We look among 9 crystals that contain fluorine for one whose effective electron mass is 0.25 mₑ, to within 0.02 mₑ. Each candidate is calculated separately with LDA in GPAW. From earlier calculations, the band gap of each candidate is already known:

| candidate | structure | band gap (eV) |
|---|---|---|
| Li2ClF | P4/mmm | 6.1 |
| BaIF | P4/nmm | 3.7 |
| BaAgTeF | P4/nmm | 1.5 |
| CsGaF4 | I-4m2 | 5.7 |
| BaCuSeF | P4/nmm | 1.3 |
| GaTlF4 | I-4m2 | 3.3 |
| Cs2RbBiF6 | Fm-3m | 4.5 |
| Cs2NaBiF6 | Fm-3m | 4.8 |
| BaBrF | P4/nmm | 4.6 |

The choice is guided by earlier results for crystals that contain fluorine, in which a larger band gap mostly meant a larger effective electron mass. Starting with BaIF, we get an effective electron mass of 0.44 mₑ. The result is above the target, so we move to a smaller band gap. GaTlF4 has 3.3 eV and gives 0.50 mₑ. The result for GaTlF4 moved away from the target, against the rule of thumb. So the band gap is not all that counts. The search goes on. Since that is too high, we pick a crystal with a smaller band gap, namely BaAgTeF at 1.5 eV. It gives 0.25 mₑ. This is the crystal that was sought, with a value matching 0.25 mₑ.